The aim is to find, among 16 films with (101) faces that contain silicon, one with a work function of 3.2 eV within 0.1 eV. Candidates are calculated one by one using PBEsol in the unnamed plane-wave code.

Earlier calculations give the following values of mean nearest-neighbour distance for the candidates.

```
candidate,crystal structure,film,mean nearest-neighbour distance (Å)
W2SiGe3(101),–,"12 Å, Si at the surface",2.6280
Th3Si2(101),P4/mbm,5.4 Å,2.7461
AlNiRuSi3(101),–,"13 Å, Al at the surface",2.3171
VMo4Si2Ge(101),I4/mcm,6.5 Å,2.5158
Ta10Ni2Si3(101),–,"10 Å, Ni at the surface",2.5388
Hf13Ti2Si10(101),–,"8 Å, Ti at the surface",2.5832
Ta10Si3Pb2(101),–,"10 Å, Pb at the surface",2.6002
Co2SiSn3(101),–,"8 Å, Si at the surface",2.4530
Co5Si3Ge2(101),P4/mmm,10.8 Å,2.3124
Zr2Ta10Si3(101),–,"10 Å, Zr at the surface",2.5913
Ta2Si(101),I4/mcm,9.7 Å,2.5655
Hf13Ta2Si10(101),–,"8 Å, Ta at the surface",2.5827
NiRuSi4(101),–,"13 Å, Si at the surface",2.3062
Hf3Si2(101),P4/mbm,9.6 Å,2.5939
Zr2Hf13Si10(101),–,"8 Å, Zr at the surface",2.5955
NiRuSi3Ge(101),–,"13 Å, Ge at the surface",2.3138
```

The choice of candidate is guided by earlier results for films with (101) faces that contain silicon: in these, the mean nearest-neighbour distance and work function mostly move in opposite directions, so a larger mean nearest-neighbour distance points to a smaller work function.

First, Co5Si3Ge2(101) is calculated, giving 4.9 eV. Since the value is too high, Th3Si2(101) is tried next because of its larger mean nearest-neighbour distance of 2.7461 Å. Its result is 3.2 eV. That matches the target within the tolerance, and the search stops.